Using VASP 6.6.1 with r2SCAN, a series of runs is made to locate the pressure at which the volume per atom of In2TeS (Ima2) matches 27.79 Å³ to within 0.20 Å³. Runs may be carried out at 0, 1, 2, 3 and 4 GPa, and at no other settings.

Run one is made at 0 GPa and gives 29.85 Å³. It is known that pressure lowers the volume per atom. With the present value too high, the search therefore moves to 1 GPa, which returns 28.73 Å³. A straight line through the last two runs reaches the target at about 1.8 GPa. The nearest available setting is 2 GPa, which gives 27.82 Å³. The search therefore stops at 2 GPa, where the value of 27.82 Å³ meets the target of 27.79 Å³. In all, three runs were needed.